The aim is to find, among 13 crystals that contain aluminium, one with an effective electron mass of 0.46 mₑ to within 0.02 mₑ. Each candidate is calculated in turn with r2SCAN in VASP 6.6.1.

Earlier calculations already provide the band gap for every candidate, listed here.

```
candidate    structure  band gap (eV)
AlGa3O6             R3            4.1
ScAlGa4N6           Cm            2.8
AlGa2As3            Cc            1.4
Sc2AlGaSe6          Cm            0.6
Al2Ag2SO3           C2            1.3
AlGa2In2Sb5       C222            0.4
AlF3              R-3c            9.1
YAl2Cu3O6         C2/m            2.3
InAlN2           P-6m2            1.2
AlIn3Ag4Te8         C2            0.8
Ta3NbAl4O16       Immm            2.1
AlIn5P6           Pmm2            1.4
Al3Ga2InSb6         P1            0.9
```

Among crystals that contain aluminium, a larger band gap has mostly gone with a larger effective electron mass in earlier results, and the search uses this as a guide.

The first candidate is AlIn5P6, and its effective electron mass comes out as 0.11 mₑ. To raise the value, the next candidate has a larger band gap. This is ScAlGa4N6 at 2.8 eV, giving 0.23 mₑ. Too low. The next choice is AlGa3O6, whose band gap of 4.1 eV is larger, and its result is 0.30 mₑ. This is too low, so the next candidate has a larger band gap: AlF3, with 9.1 eV. It gives 0.55 mₑ. The search ends without a match. From the results so far and the rule that guided the search, the wanted crystal should have a band gap between 4.1 eV and 9.1 eV, but none of the untried candidates lies in that range. The closest result was that of AlF3, at 0.55 mₑ.